At what thickness of a film with (100) faces does NaZnSb (P4/nmm) reach a mean nearest-neighbour distance of 2.8067 Å, to within 0.0020 Å? To find out, we run PBEsol calculations in VASP at several settings. You can choose from 4.4, 6.6, 8.8 and 11 Å. Other settings cannot be run.

We start at 4.4 Å and get 2.7567 Å.

With the first run at the end of the range already too low, every remaining candidate lies on one side. The workflow picks 6.6 Å and obtains 2.8070 Å.

Since the value is within the tolerance, the workflow stops at this point.